At what strain along [100] under uniaxial stress does the volume per atom of Sc2Ti2O7 (C2/m) reach 13.287 Å³, within 0.006 Å³? Calculations with rigid-ion Morse in LAMMPS answer this question. Calculations can be run only at the settings -0.75, 0, +0.75 and +1.5 %.

At -0.75 %, the calculation yields 13.176 Å³. At this stage the value is too low. Because stretching a crystal usually gives it more volume, the search moves to +0.75 %. The result is 13.249 Å³. A linear estimate from the last two runs puts the target near +1.53 %. We run at +1.5 %, the closest available setting, and obtain 13.289 Å³. The tolerance is satisfied. The search therefore ends.